At what share of S replaced by Se does the mean nearest-neighbour distance of PtSn3S8 (R-3m) come to 2.5846 Å? A result within 0.0070 Å is accepted, and each run is made with PET-OMat-S in UPET 0.3.1. The settings at which a calculation may be performed are restricted to 0, 25, 50, 87.5 and 100 %.

At 50 %, the calculation yields 2.5386 Å.
The value falls short of the target, but one run does not show which way to go. A further run at 25 % is made, and 2.5131 Å is obtained.
From a linear estimate based on the last two results, the target should be reached near 95 %. The run is therefore made at 100 %, the closest setting available, and 2.6278 Å is obtained.
A straight line through the last two runs reaches the target at about 72 %. The nearest available setting is 87.5 %, which gives 2.5863 Å.
Since this lies within the tolerance, no further run is needed.